For Pt2SiGe (Pmc2_1), the goal is a density of 12.779 g/cm³ within 0.008 g/cm³, and PET-OMat-S calculations in UPET are used to find the strain along [010] under uniaxial stress that achieves it. Only the settings -4.5, -3, -1.5 and 0 % were available for the calculations, and any answer must be drawn from them.

At 0 %, the initial run gives 12.668 g/cm³. The value so far was too low. Because stretching a crystal usually lowers its density, the next run used -1.5 %, which gave 12.729 g/cm³.

The straight line through the two latest points crosses the target at about -2.7 %, and the nearest available setting, -3 %, yields 12.783 g/cm³. This meets the target of 12.779 g/cm³ within the tolerance, and the search stops.